# Finding the right strain along [0001] under uniaxial stress for a chosen volume per atom in CaAgP (P-62m)

We look for the strain along [0001] under uniaxial stress that gives CaAgP (P-62m) a volume per atom of 20.31 Å³, within 0.01 Å³. Each run is a PET-OMat-S calculation in UPET 0.3.1. Runs were possible at a fixed set of settings only. These were 0, +0.5, +1 and +1.5 %.

The search begins at 0 %, with a result of 20.22 Å³. It is known that stretching a crystal usually gives it more volume. With the value too low, the search turns to +1 %. The result there is 20.31 Å³. This is close enough to the target of 20.31 Å³. The search stops after two runs.